**Locating the strain along [001] under uniaxial stress that yields a desired minimum direct gap for SiO2 (Fd-3m)**

The aim is a minimum direct gap of 5.878 eV (tolerance 0.009 eV) for SiO2 (Fd-3m), to be reached by varying the strain along [001] under uniaxial stress. Calculations use PBE in SIESTA. Calculations are available only at 0, +1.2, +2.4 and +3.6 %.

At 0 %, the initial calculation yields 5.926 eV. The opening run at the edge of the range produced a value that is too high. With one side excluded, the search continues at +1.2 %, which yields 5.882 eV. The search is complete after two runs, since this value matches the target within the tolerance.